Dependence of the volume per atom of SrCuO2 (P4/mmm) on strain along [001] under uniaxial stress

Question: at which strain along [001] under uniaxial stress does the volume per atom of SrCuO2 (P4/mmm) reach 13.19 Å³, within 0.01 Å³? The answer is obtained from r2SCAN calculations in the unnamed code. Calculations are available only at -1.5, -0.75, 0, +0.75 and +1.5 %.

Run 1: +1.5 %, result 13.31 Å³. It is known that stretching a crystal usually gives it more volume. As the value so far is too high, the search continued with +0.75 %. The result was 13.23 Å³. Right direction, insufficient step. Continuing to 0 % gives 13.16 Å³. Between the adjacent settings 0 % and +0.75 % the result passes the target 13.19 Å³, but neither value is within the tolerance. The nearest result belongs to 0 % and is 13.16 Å³. Interpolating linearly, the target would be reached at about +0.32 %.